At which pressure does the density of Sc3Al2InN6 (P3m1) reach 5.19 g/cm³, within 0.01 g/cm³? Calculations with PET-OMAD-S in UPET 0.3.1 are used to find it. The choice of setting is restricted to 0, 2, 4, 6 and 8 GPa.

A first calculation at 0 GPa yields 5.15 g/cm³. The search moves to 2 GPa, because the value is too low and pressure raises the density. At 2 GPa the result is 5.19 g/cm³. This is within the tolerance, and the search ends after two runs.